Solving for biaxial strain in the (0001) plane: the in-plane stress of Zr4VC5 (R-3m)

Which biaxial strain in the (0001) plane yields an in-plane stress of -7.5 GPa (within 0.8 GPa) for Zr4VC5 (R-3m)? We answer with PBEsol calculations in VASP 6.6.1. Only -1.5, -0.75, +0.75 and +1.5 % are available as settings for the runs.

We begin with +0.75 %. The result is 3.7 GPa. We know that more stretching needs more tensile stress. With the current value too high, this points to -0.75 %, which yields -3.9 GPa. The last two runs, joined by a straight line, reach the target near -1.46 %. The run at -1.5 %, the nearest setting, returns -8.0 GPa. With this run the target -7.5 GPa is met within the tolerance. The search is complete after three runs.

The table lists every run described above, in the order in which we make them.

\begin{tabular}{lr}
\hline
strain (\%) & in-plane stress (GPa) \\
\hline
0.75 & 3.7 \\
-0.75 & -3.9 \\
-1.5 & -8.0 \\
\hline
\end{tabular}